Task: find the biaxial strain in the (001) plane that brings the in-plane stress of ZnSe (P4/nmm) to -2.386 GPa. The result may deviate by 0.200 GPa. We compute with PET-MAD-S 1.6+D3(BJ) in UPET. The available settings are -3, -1.5, +1.5 and +3 %. No others can be used.

The search begins at -1.5 %. This gives -1.076 GPa.

The value so far is too high. We know that more stretching needs more tensile stress. The next setting is therefore -3 %. It gives -2.391 GPa.

The target of -2.386 GPa is met within the tolerance. The search stops here.